# Finding a crystal with a chosen elastic constant C11 among crystals with the cubic perovskite structure

To find which of 12 crystals with the cubic perovskite structure has an elastic constant C11 of 45.54 GPa within 10.00 GPa, I calculated the elastic constant C11 for one candidate at a time with PBE in CP2K 2026.2. From earlier calculations we already know the volume per atom of each candidate:

| candidate | volume per atom (Å³) |
|---|---|
| CsCdF3 | 19.15 |
| SrPbO3 | 15.96 |
| SrTiO3 | 12.31 |
| TiGeO3 | 11.75 |
| SrZrO3 | 14.66 |
| CaNbO3 | 13.05 |
| CsHgF3 | 20.65 |
| CsPbBr3 | 43.90 |
| CsPbCl3 | 38.25 |
| SrTaO3 | 13.26 |
| ZrGeO3 | 14.20 |
| SrHfO3 | 14.07 |

Looking at earlier results for crystals with the cubic perovskite structure, the ones with a larger volume per atom mostly show a lower elastic constant C11, so the volume per atom serves as a guide in the choice.

Starting with SrTiO3, the result is 311.72 GPa. That is too high, so the next candidate should have a larger volume per atom: CsPbCl3, with 38.25 Å³. It gives 49.77 GPa. So this crystal is the one, found after two runs.